The question is which of 10 crystals of space group Fd-3m that contain oxygen has a density of 9.873 g/cm³, within 0.100 g/cm³. The density is calculated with MACE-MPA-0 in MACE, one candidate at a time.

For all candidates, the mean atomic mass is available beforehand:

| candidate | mean atomic mass (u) |
|---|---|
| NaTaO3 | 50 |
| Lu2Ge2O7 | 55 |
| In3O4 | 58 |
| KTe2O6 | 43 |
| Lu2Ti2O7 | 51 |
| Ta2Sn2O7 | 65 |
| Sn2Sb2O7 | 54 |
| Sn2Bi2O7 | 70 |
| Lu2Pb2O7 | 80 |
| Sn2As2O7 | 45 |

Earlier results show a trend among crystals of space group Fd-3m that contain oxygen: the mean atomic mass and the density mostly rise together, so a higher mean atomic mass points to a higher density. The candidates are chosen accordingly. First, In3O4 is calculated, giving a density of 6.503 g/cm³. A value that is too low calls for a higher mean atomic mass, so Sn2Bi2O7, whose mean atomic mass is 70 u, is calculated next, giving 8.296 g/cm³. The next candidate, Lu2Pb2O7, has a higher mean atomic mass of 80 u, chosen because the last result was too low. Its result is 9.832 g/cm³. With this result the crystal sought is found, and no further candidates are examined.